## The mean nearest-neighbour distance of SiO2 (P6_222) as a function of biaxial strain in the (11-20) plane

For SiO2 (P6_222), we seek the biaxial strain in the (11-20) plane at which the mean nearest-neighbour distance equals 1.5924 Å within 0.0007 Å, using non-SCC DFTB calculations in DFTB+. For reference, the available settings are -2, -1, 0, +1 and +2 %, and no others.

A first run is made at 0 %. The result is 1.5891 Å. It is known that stretching a crystal usually moves its atoms apart. With the current value too low, the next setting to try is +1 %, which yields 1.5924 Å. With this, the target of 1.5924 Å is reached within the tolerance, and no further runs are needed.